The question is at which biaxial strain in the (110) plane the density of GaBP2 (P-4m2) reaches 3.812 g/cm³, to within 0.008 g/cm³. We answer it by calculation with WC in GPAW. The calculations are limited to a fixed set of settings, namely -1.2, 0, +1.2 and +2.4 %, and no values in between are available.

We begin at 0 % and obtain 3.759 g/cm³.

The value so far is too low. Since stretching a crystal usually lowers its density, the next setting should lie on the side this indicates, and so we take -1.2 %, which gives 3.813 g/cm³. That meets the tolerance, and we can stop after two runs.